### Matching a required volume per atom within a set of crystals that contain tellurium

The task is to find which of 9 crystals that contain tellurium has a volume per atom of 35.05 Å³, within 0.50 Å³. The volume per atom is calculated for one candidate at a time with r2SCAN in VASP.

The mean atomic mass of each candidate is already known and is listed below.

\begin{tabular}{lr}
\hline
candidate & mean atomic mass (u) \\
\hline
Ca2GaCuTe4 (I-42m) & 90 \\
Zn3CdTe2Se2 (Pm) & 90 \\
Cd5TeSe4 (I-4m2) & 101 \\
ZnCd3TeSe2S (Pm) & 90 \\
Sb3Te4 (P6\_3/m) & 125 \\
Cu2HgGeTeS3 (Cm) & 78 \\
Ge4Te3Se (Pm) & 94 \\
BaTeO3 (P2\_1/m) & 63 \\
Sb3As5Te6 (Pm) & 108 \\
\hline
\end{tabular}

Earlier results for crystals that contain tellurium show that those with a higher mean atomic mass mostly have a larger volume per atom. The search uses this to choose the next candidate. For Zn3CdTe2Se2, the first candidate, the result is 26.95 Å³. Since the value is below the target, a crystal with a higher mean atomic mass is chosen next. This is Sb3Te4, at 125 u, and it gives 34.68 Å³. This crystal meets the target of 35.05 Å³, found after two runs.